The effective electron mass is calculated with PBE in CP2K 2026.2 for one candidate at a time, until one of 12 crystals of space group I4/mmm gives 0.27 mₑ within 0.02 mₑ. For each candidate, the minimum direct gap from previous calculations is shown in the table below.

\begin{tabular}{lr}
\hline
candidate & minimum direct gap (eV) \\
\hline
Li2MgSb2O7 & 1.46 \\
Na2HgO2 & 1.83 \\
Na2Li3F5 & 6.75 \\
RbAgSe & 1.79 \\
SnPb4Te5 & 0.56 \\
Sr4Sb2O & 1.14 \\
Zr2Pb3S7 & 1.13 \\
Ba4CaO5 & 2.20 \\
MgSc2O4 & 3.18 \\
Zr2Pb3O7 & 2.03 \\
KLiO & 1.60 \\
Sc3In2N5 & 0.39 \\
\hline
\end{tabular}

Among crystals of space group I4/mmm, a larger minimum direct gap has mostly been found together with a larger effective electron mass in earlier calculations, and the search is guided accordingly.

1. An effective electron mass of 0.50 mₑ is obtained for KLiO, the first candidate.
2. Since the value is too high, Sc3In2N5 is calculated next for its smaller minimum direct gap of 0.39 eV. The result is 0.27 mₑ.

This crystal is therefore the one that was sought, and the search ends.